Target: a minimum direct gap of 1.1 eV, within 0.1 eV. Candidates: 11 crystals that contain indium. Method: TPSS in VASP 6.6.1, one calculation at a time. A relaxation with PBEsol preceded these calculations.

Known beforehand: the mean atomic mass of every candidate.

| candidate | structure | mean atomic mass (u) |
|---|---|---|
| Al3InO6 | R3 | 29 |
| VInO4 | P2/c | 38 |
| AlGa2In2P5 | R3m | 55 |
| GaIn2AsP2 | Imm2 | 73 |
| Sc4GaInN6 | Cm | 37 |
| AlGaIn2O6 | R3 | 42 |
| VInO4 | Cmcm | 38 |
| In2Se3 | Imm2 | 93 |
| In2S3 | R-3c | 65 |
| In3As2P | C222_1 | 88 |
| InAlSb2 | P3m1 | 96 |

The choice rests on earlier results for crystals that contain indium. In these, the minimum direct gap mostly falls as the mean atomic mass rises. For AlGaIn2O6, the first candidate, the calculation gives 2.4 eV. The result is above the target. So the next pick is In2S3, with a higher mean atomic mass of 65 u. It gives 1.0 eV. That is close enough to 1.1 eV. This crystal is the answer.